Tuning the volume per atom of MnCoP (P-62m) by share of Mn replaced by Fe

The aim of this search is to find the share of Mn replaced by Fe at which the volume per atom of MnCoP (P-62m) reaches 11.018 Å³, within 0.020 Å³. Each setting is checked by a calculation with PET-OMat-S in UPET 0.3.1. Calculations are limited to a fixed set of settings, namely 0, 33.3, 66.7 and 100 %.

The first run, at 100 %, gives 10.926 Å³.

With the starting setting at the edge of what is available and its result below the target, the search can only proceed in one direction. It moves to 33.3 %, where the calculation returns 11.172 Å³.

A straight line through the last two runs reaches the target at about 75 %. The nearest available setting is 66.7 %, which gives 11.032 Å³.

This meets the target within the allowed tolerance, and the search ends with three runs in total.

The table below lists every run described above, in the order in which it was made.

| share replaced (%) | volume per atom (Å³) |
|---|---|
| 100 | 10.926 |
| 33.3 | 11.172 |
| 66.7 | 11.032 |